The goal is to find, among 11 films with (11-20) faces that contain chlorine, one with an electron affinity of 3.8 eV ± 0.1 eV. Each candidate is calculated with r2SCAN in the unnamed plane-wave code.

Known values of mean nearest-neighbour distance from earlier calculations are collected here for all candidates.

```
candidate            crystal structure                    film  mean nearest-neighbour distance (Å)
Ca2BrCl3(11-20)                  P-6m2                   4.7 Å                                 2.68
Cd2PCl(11-20)                      R3m                   6.5 Å                                 2.47
KClO3(11-20)                       R3m                  14.3 Å                                 1.75
Li2ClF(11-20)                     P3m1                   7.1 Å                                 1.93
Sr3Hg2PbCl12(11-20)                  –  8 Å, Hg at the surface                                 2.69
NaLiCl2(11-20)                    R-3m                   9.4 Å                                 2.52
LiCuBrCl(11-20)                   P3m1                   9.7 Å                                 2.32
CaClF(11-20)                  P6_3/mmc                   5.9 Å                                 2.38
SrPbCl4(11-20)                       –  8 Å, Pb at the surface                                 2.95
Sr3Ca2PbCl12(11-20)                  –  8 Å, Ca at the surface                                 2.89
Li5NCl2(11-20)                    R-3m                   9.0 Å                                 2.12
```

For films with (11-20) faces that contain chlorine, earlier results link a larger mean nearest-neighbour distance to a larger electron affinity in most cases. This trend guides which candidate is tried next.

Starting with KClO3(11-20), we obtain an electron affinity of 0.9 eV.

The value falls short. Sr3Hg2PbCl12(11-20), with a larger mean nearest-neighbour distance of 2.69 Å, is tried next and gives 3.9 eV.

With this result, the sought crystal is found and the search is complete.